Matching a desired change in volume per atom within a set of lanthanum-doped crystals

Which of 12 lanthanum-doped crystals has a change in volume per atom of −1.965 %, within 0.200 %? To find out, we calculate the change in volume per atom of one candidate after another with PBE in VASP 6.6.1.

For each candidate, the distance to the site's neighbours is already known from previous calculations. The values are:

| candidate | crystal structure | defect | mean distance to neighbours (Å) |
|---|---|---|---|
| Y2MgGe2 | P4/mbm | La-doped, cell of 30 atoms | 3.430 |
| Sr2ZrSnO6 | I4/m | La-doped, cell of 30 atoms | 2.697 |
| YMg | CsCl type | La-doped, cell of 32 atoms | 3.342 |
| Y3ScO6 | R3 | La-doped, cell of 30 atoms | 2.451 |
| Zr2TiSiO8 | I-4m2 | La-doped, cell of 36 atoms | 2.416 |
| BaMg2Bi2 | P-3m1 | La-doped, cell of 30 atoms | 3.434 |
| ZrO2 | P4_2/nmc | La-doped, cell of 24 atoms | 2.403 |
| YSb | rock salt | La-doped, cell of 32 atoms | 3.174 |
| MgZnO2 | P-4m2 | La-doped, +2% biaxial strain in the (001) plane, cell of 32 atoms | 2.276 |
| K | bcc | La-doped, cell of 32 atoms | 4.420 |
| ZnCdO2 | P3m1 | La-doped, cell of 36 atoms | 2.272 |
| Sr2ZrHfO6 | I4/m | La-doped, cell of 40 atoms | 2.661 |

Since earlier results for lanthanum-doped crystals show that a larger distance to the site's neighbours mostly goes with a smaller change in volume per atom, the distance to the site's neighbours serves as a guide in this search.

The search begins with La-doped Sr2ZrSnO6. Its calculated change in volume per atom is 1.622 %. That is above the target, so we choose La-doped BaMg2Bi2, whose distance to the site's neighbours of 3.434 Å is larger. It gives −1.147 %. This is too high, so a crystal with a larger distance to the site's neighbours is next: La-doped K, whose distance to the site's neighbours is 4.420 Å. It gives −2.450 %. The search was stopped after three runs. Its rule, together with the values obtained, points to a distance to the site's neighbours somewhere between 3.434 Å and 4.420 Å, and no untried candidate lies there. The closest result was the one for La-doped K, which gave −2.450 %.